To find out which pressure gives CsNaS (P4/nmm) a lattice parameter c of 7.88 Å, within 0.01 Å, we carry out a series of PET-MAD-S 1.6 calculations in UPET. Calculations are available only at the following settings: 0, 0.5, 1 and 1.5 GPa.

Starting at 1.5 GPa, the result is 7.72 Å. With the result too low, we can rely on a simple physical fact: pressure usually shortens the lattice parameters. The setting that this suggests next is 1 GPa, and it gives 7.77 Å. Following a straight line through the previous two results leads to about −0.10 GPa, so the next run is at 0 GPa. It gives 7.88 Å. That is close enough to the target of 7.88 Å, and the search stops.